Our goal is a minimum direct gap of 0.4 eV, within 0.1 eV, among 10 crystals that contain sulfur. We compute the minimum direct gap of one candidate after another with PBEsol in SIESTA 5.4.2. All structures here are relaxed beforehand with PBE.

Below we list the mean atomic mass of the candidates, known beforehand.

```
candidate   structure  mean atomic mass (u)
CdS          wurtzite                    72
Y3BePS4         P-43m                    48
NaReS4       I4_1/amd                    56
Zn7HgSe4S4         Pm                    69
Pb3Se2S         P-3m1                   135
Ge4Se5S3           C2                    65
Zn4CdSeS4         R3m                    58
AgBS2           I-42d                    46
LaAgSO         P4/nmm                    74
LiBS2           I-42d                    20
```

Among crystals that contain sulfur, a higher mean atomic mass mostly goes with a smaller minimum direct gap, according to earlier results. This guides our next pick.

First we calculate Zn4CdSeS4, which gives a minimum direct gap of 0.7 eV. That is too high, so we turn to a crystal with a higher mean atomic mass: CdS, with 72 u. It gives 1.2 eV. Against the rule of thumb, CdS leaves us further from the target, which shows the limits of the mean atomic mass as a guide. Since the value lies above the target, we move to a higher mean atomic mass and take Pb3Se2S, at 135 u. It yields 0.4 eV. This is the crystal we are looking for, so the search stops here.